## Finding the pressure that gives Cd2GeSnO6 (R3) a chosen lattice parameter c

The question for Cd2GeSnO6 (R3) is at which pressure its lattice parameter c reaches 13.471 Å, within 0.030 Å. We answer it with PBE calculations in VASP. It is worth keeping in mind that the runs are limited to a fixed set of settings, namely 0, 4, 8, 12 and 16 GPa.

At 0 GPa, the starting point, the result is 13.679 Å. Our current result is too high. We know from physics that pressure usually shortens the lattice parameters. This points to 4 GPa as the next setting, and the calculation gives 13.467 Å. This agrees with the target within the tolerance, which concludes the search.